**Picking one of the tantalum-doped crystals by its maximum gap near the Fermi level**

Among 12 tantalum-doped crystals, find one with a maximum gap near the Fermi level of 2.50 eV (tolerance 0.10 eV). Calculations: r2SCAN in the unnamed plane-wave code, one candidate per run.

Previous calculations provide the distance to the site's neighbours for each candidate, listed below.

| candidate | crystal structure | defect | mean distance to neighbours (Å) |
|---|---|---|---|
| LaNbO4 | I4_1/a | Ta-doped, cell of 48 atoms | 1.87 |
| NbVO5 | Cm | Ta-doped, cell of 28 atoms | 2.00 |
| LiZrAlPd | F-43m | Ta-doped, cell of 32 atoms | 2.68 |
| Ge2SnO6 | C2 | Ta-doped, cell of 36 atoms | 1.85 |
| GeO2 | P4_2/mnm | Ta-doped, cell of 48 atoms | 1.98 |
| Ca2Sn3O8 | C2/m | Ta-doped, cell of 26 atoms | 2.01 |
| SrTiO3 | I4/mcm | Ta-doped, cell of 40 atoms | 2.64 |
| CuInS2 | I-42d | Ta-doped, cell of 32 atoms | 2.39 |
| BaHfN2 | P4/nmm | Ta-doped, cell of 32 atoms | 2.07 |
| LiNbO3 | R-3 | Ta-doped, cell of 40 atoms | 2.00 |
| InGaZnO4 | R3m | Ta-doped, cell of 28 atoms | 2.03 |
| ZnSnO3 | R-3 | Ta-doped, cell of 40 atoms | 2.01 |

For tantalum-doped crystals, previous calculations show distance to the site's neighbours and maximum gap near the Fermi level mostly moving in opposite directions: a larger distance to the site's neighbours, a smaller maximum gap near the Fermi level. The choice follows from that.

I started with Ta-doped CuInS2. Its maximum gap near the Fermi level comes out as 0.40 eV. Fell short. Next, Ta-doped GeO2, whose distance to the site's neighbours is smaller at 1.98 Å, gives 2.46 eV. 2.46 eV for Ta-doped GeO2 is close enough to 2.50 eV. That took two runs.